The question taken up next concerns PtTe2 (single layer): which share of Te replaced by S gives it a lattice parameter a of 4.01 Å, to within 0.02 Å? It is settled by calculations with PBE in GPAW. Calculations are available at 0, 37.5, 50, 75 and 100 % and at no other settings.

The first run, at 100 %, gives 3.57 Å. The first run was placed at one end of the range of settings, and its result came out too low. Only settings on one side are left to try, so the search moves to 75 %, which gives 3.66 Å. The last step went in the right direction but not far enough, so the next run goes further, to 50 %. It gives 3.76 Å. Still short of the target after a step in the correct direction, the search continues at 37.5 %, which gives 3.83 Å. A straight line through the last two runs reaches the target at about 5 %. The nearest available setting is 0 %, which gives 4.01 Å. Here the result agrees with the target of 4.01 Å to within the tolerance, and the search closes after five runs.